Finding a crystal with a given density among crystals that contain oxygen

Calculations with PBE in GPAW 26.7.0 were run on 8 crystals that contain oxygen, one at a time, to find one whose density reached 3.2 g/cm³ within 0.1 g/cm³.

The mean atomic mass of each candidate was already known:

\begin{tabular}{lr}
\hline
candidate & mean atomic mass (u) \\
\hline
Cd2CoTeO6 (Fm-3m) & 51 \\
HfO2 (I4\_1/amd) & 70 \\
Hf3GeO8 (Pmmm) & 61 \\
CeTeO (P3m1) & 95 \\
CaSc2CO2 (I4/mmm) & 29 \\
BaAl2SnO6 (R32) & 41 \\
BaAg2O2 (P-3m1) & 77 \\
Zr2HfTiO8 (P1) & 45 \\
\hline
\end{tabular}

The next candidate was chosen using earlier results for crystals that contain oxygen, in which a higher mean atomic mass mostly came with a higher density. The first crystal calculated was BaAl2SnO6, with a result of 5.9 g/cm³. The last result was above the target. Next was CaSc2CO2, chosen for its lower mean atomic mass of 29 u, and it gave 3.2 g/cm³. That matched the target of 3.2 g/cm³ within the tolerance, and the search among crystals stopped here.